Among 15 crystals that contain niobium, we look for one whose formation energy lies within 0.0200 eV/atom of -0.4860 eV/atom. The calculations use VASP 6.6.1 at the PBE+D3(BJ) level, one candidate at a time. For reference, the table below lists the mean nearest-neighbour distance of every candidate, taken from earlier calculations.

```
candidate          mean nearest-neighbour distance (Å)
NbPBr (P3m1)                                    2.5431
Nb2W2Te3S5 (Pm)                                 2.5065
HfNbSn2Se8 (Cm)                                 2.6488
NbAs2 (I4/mmm)                                  2.7547
NbSeO (P6_3mc)                                  2.2637
NbCrS4 (Cm)                                     2.3353
TaNbBr2N2 (P3m1)                                2.2546
NbMoS4 (Cm)                                     2.4155
TaNb3Te8 (P2/m)                                 2.7891
NbTeSe (P3m1)                                   2.6753
NbWSe2S2 (Pm)                                   2.4724
NbMnS4 (P-6m2)                                  2.3704
NbMoSe4 (Pmma)                                  2.5487
NbWMo2Se8 (P-6m2)                               2.5463
NbAsS4 (P-6m2)                                  2.4905
```

Earlier results for crystals that contain niobium show that those with a larger mean nearest-neighbour distance mostly have a higher formation energy, and this guides the choice of the next candidate.

The first candidate is NbSeO, with a calculated formation energy of -1.4730 eV/atom.

Since the value is too low, TaNb3Te8 is tried next because of its larger mean nearest-neighbour distance of 2.7891 Å. Its result is -0.3872 eV/atom.

A straight line through the last two results puts the target at a mean nearest-neighbour distance of about 2.7413 Å. Of the remaining candidates, NbAs2 comes closest (2.7547 Å), and it gives -0.4750 eV/atom.

This crystal meets the target of -0.4860 eV/atom, which concludes the search after three runs.